Calculations with PBEsol in CP2K are used to find the biaxial strain in the (001) plane at which Ti3PdSi4 (Pm) has a volume per atom of 14.540 Å³. A deviation of up to 0.020 Å³ is accepted. Runs can only be done at -2, -1, 0, +1 and +2 %.

The first run, at 0 %, gives 14.607 Å³. The current result is too high, and stretching a crystal usually gives it more volume. The search therefore continues with -1 %, which gives 14.533 Å³. That lies within the tolerance around the target of 14.540 Å³. The search stops here.